Here we look for a crystal among 14 crystals that contain tin with a bulk modulus of 93.2 GPa, within 4.0 GPa, calculating the bulk modulus with MACE-MPA-0 in MACE candidate by candidate.

From earlier calculations, the candidates have the following values of mean nearest-neighbour distance.

| candidate | structure | mean nearest-neighbour distance (Å) |
|---|---|---|
| Co2Ag5Pd2Sn3 | P3m1 | 2.68 |
| CoAuSn | I4/mmm | 2.67 |
| SnSe | rock salt | 3.02 |
| Fe9PtSn2 | Cmmm | 2.64 |
| Sr2SnPbO6 | C2/m | 2.19 |
| Cu2AgSn | Cmcm | 2.68 |
| Sn4PbSe5 | I4/mmm | 3.01 |
| ZnSnTeC | R3m | 2.23 |
| Ba3HfSn2O9 | P4/mmm | 2.26 |
| Ni2Cu3AgSn2 | Amm2 | 2.63 |
| Sn8Pb2Te8SeS | Cmmm | 3.11 |
| NiCuAgSn | Pm | 2.70 |
| Pt3SnTe8 | P-3m1 | 2.75 |
| Cu2GeSnO4 | P-3m1 | 1.93 |

As a guide, earlier results show that crystals that contain tin with a larger mean nearest-neighbour distance mostly have a lower bulk modulus.

A first calculation for Cu2AgSn yields a bulk modulus of 86.8 GPa. The value falls short, so the search turns to Ni2Cu3AgSn2, whose mean nearest-neighbour distance is smaller at 2.63 Å. Its result is 109.7 GPa. To bring the value down, a crystal with a larger mean nearest-neighbour distance is needed. CoAuSn, with a mean nearest-neighbour distance of 2.67 Å, gives 91.8 GPa. So this is the crystal in question, and the search stops after three runs.